# Setting the volume per atom of ZrS2 (CdI2 type) by adjusting the isotropic strain

At which isotropic strain does ZrS2 (CdI2 type) attain a volume per atom of 18.62 Å³ within 0.10 Å³? I address this question with PBEsol in the unnamed code. For this question I was limited to -3, -2.5, -2, -1.5, -0.5, 0, +0.5, +1, +2 and +3 %.

The initial run at 0 % gives a value of 20.48 Å³. At this point my result was too high. It is known that a stretched lattice has more volume per atom, so the next setting I chose was -0.5 %, and it yielded 20.17 Å³. Drawing a straight line through the two most recent results, I place the target at about -3.00 %. The calculation at -3 %, the closest setting available, yields 18.69 Å³. The result agrees with 18.62 Å³ within the tolerance, which concluded the search. In total I made three runs.

All calculations described above appear in the following table, in the order they were made.

| strain (%) | volume per atom (Å³) |
|---|---|
| 0 | 20.48 |
| -0.5 | 20.17 |
| -3 | 18.69 |